Which of 14 crystals that contain zinc has a shear modulus of 39.19 GPa, within 3.00 GPa? We calculate the shear modulus with MACE-MPA-0+D3(BJ) in MACE 0.3.16, one candidate after another. Previous calculations already determine the volume per atom for every candidate, which the table summarises.

| candidate | structure | volume per atom (Å³) |
|---|---|---|
| Zn3Cd2HgS6 | Pm | 22.309 |
| HgZnTe2 | R3m | 31.828 |
| CaZnO2 | R3m | 14.827 |
| Zn3CdO4 | R3m | 13.148 |
| ZnO | zinc blende | 12.161 |
| HfZnAl2N4 | Pm | 11.887 |
| MgZn3Hg2O6 | C2 | 13.815 |
| ZnSnSbP | I2_12_12_1 | 26.326 |
| ZnTeO4 | F-43m | 27.733 |
| Mg2ZnCd5O8 | Pm | 14.717 |
| Mg4Zn3O7 | Imm2 | 9.611 |
| ZnCd3TeSe2S | Cm | 27.677 |
| ZnAl6SiN8 | Pm | 10.453 |
| Zn2Cd2GePbO8 | Pmm2 | 12.878 |

Earlier results for crystals that contain zinc show that those with a larger volume per atom mostly have a lower shear modulus. This guides the choice of candidates.

We calculate Zn3CdO4 first and obtain 30.33 GPa. Since the result is too low, the next candidate has a smaller volume per atom. We choose ZnAl6SiN8 (10.453 Å³) and obtain 108.90 GPa. A straight line through the last two results puts the target at a volume per atom of about 12.844 Å³. Of the remaining candidates, Zn2Cd2GePbO8 comes closest, with 12.878 Å³, and gives 40.28 GPa. The value lies within the tolerance, so this is the crystal in question and no further candidates need checking.